## Matching a target entropy at 298 K within crystals that contain yttrium

Question: which of the 13 crystals that contain yttrium reaches an entropy at 298 K of 27.6 J/(K·mol of atoms), within 1.0 J/(K·mol of atoms)? It is answered by calculating one candidate at a time with PBEsol in VASP 6.6.1.

Each candidate's mean atomic mass is listed here:

| candidate | structure | mean atomic mass (u) |
|---|---|---|
| YSc2InN4 | R-3m | 43.7 |
| KYO2 | R-3m | 40.0 |
| LuYNi2Sb2 | P-4m2 | 104.1 |
| YZnPb | half-Heusler | 120.5 |
| YN | rock salt | 51.5 |
| Y2PS | P4/mmm | 60.2 |
| LuY3Pt4Sb4 | P-43m | 142.4 |
| YP | rock salt | 59.9 |
| Y2TlAg | Heusler | 122.5 |
| Y3Cu2Au | P-3m1 | 98.5 |
| YAu2 | I4/mmm | 160.9 |
| YB2 | P6/mmm | 36.8 |
| LaY3As4 | Pm-3m | 88.2 |

To choose the next candidate, use the trend seen earlier for crystals that contain yttrium: those with a higher mean atomic mass mostly have a higher entropy at 298 K.

Candidate one, YAu2, has an entropy at 298 K of 45.4 J/(K·mol of atoms). Since the value is too high, the search moves to a lower mean atomic mass. The choice is Y3Cu2Au (98.5 u), which gives 46.0 J/(K·mol of atoms). The rule of thumb fails for Y3Cu2Au, whose result moved away from the target. Since mean atomic mass does not settle it alone, the search goes on. To bring the value down, KYO2 is taken next, since its mean atomic mass is lower (40.0 u). The result is 23.9 J/(K·mol of atoms). By a linear estimate from the last two results, the target lies at a mean atomic mass near 49.8 u. Closest among the rest is YN, at 51.5 u, which gives 21.0 J/(K·mol of atoms). With YN, the result moved away from the target, which the rule of thumb did not predict. Mean atomic mass is not everything, and the search continues. To bring the value up, LaY3As4 is taken next, since its mean atomic mass is higher (88.2 u). The result is 35.2 J/(K·mol of atoms). A straight line through the last two results puts the target at a mean atomic mass of about 68.6 u. Of the crystals left, Y2PS comes nearest (60.2 u) and gives 28.0 J/(K·mol of atoms). That matches the target of 27.6 J/(K·mol of atoms), and the search stops after six runs.